Calculations with PBEsol, run in VASP, are used here to find the share of Pd replaced by Ir that brings the volume per atom of NiPdSi (P-62m) to 12.293 Å³ within 0.006 Å³. Runs are possible at 0, 33.3, 66.7 and 100 %, and at no other settings.

The search opens at 66.7 %, with a result of 12.176 Å³. The value is below the target. With a single point the direction is unclear, so the next run is at 100 %, giving 12.075 Å³. Going by a straight line through the last two runs, the target should be near 28 %. The nearest setting, 33.3 %, produces 12.290 Å³. Close enough: the search is complete.